## A search among crystals of space group P3m1 that contain sulfur for a given minimum direct gap

A search was undertaken among 9 crystals of space group P3m1 that contain sulfur for a minimum direct gap of 0.47 eV, within 0.03 eV. Candidates are treated individually, with r2SCAN in Quantum ESPRESSO 7.5. Before the present calculations, PBEsol had been used to relax the crystal structures.

The mean atomic mass of each candidate is already known and is listed in the following table.

```
candidate   mean atomic mass (u)
HgSiCS                      68.2
KLiS2                       27.5
CdS                         72.2
RbLiS2                      39.1
CdZnS2                      60.5
MgZn2Cd3S6                  57.1
ZnCd2S3                     64.4
NaLiS2                      23.5
MgCdHgS3                    72.2
```

The choice among the candidates draws on earlier results for crystals of space group P3m1 that contain sulfur, in which those with a higher mean atomic mass mostly have a smaller minimum direct gap.

The search started from NaLiS2, for which the calculated minimum direct gap is 1.53 eV.

The result lies above the target. Accordingly, HgSiCS was selected, whose mean atomic mass of 68.2 u is higher. Its calculation yielded 0.45 eV.

As this agrees with the target of 0.47 eV, the crystal in question is the one sought, found after two runs.